**Search for the pressure that sets the density of Ga2In4Sb3As3 (Amm2)**

The aim is to find the pressure at which Ga2In4Sb3As3 (Amm2) has a density of 7.11 g/cm³, within 0.04 g/cm³. The density is calculated with PBEsol in VASP 6.6.1. Calculations are available only at 0, 1.5, 3, 4.5 and 6 GPa.

We start at 0 GPa, which gives 6.87 g/cm³.

It is known that pressure raises the density. With the value so far too low, the search moves to 1.5 GPa, which yields 7.08 g/cm³. With this result inside the tolerance, the search is complete after two runs.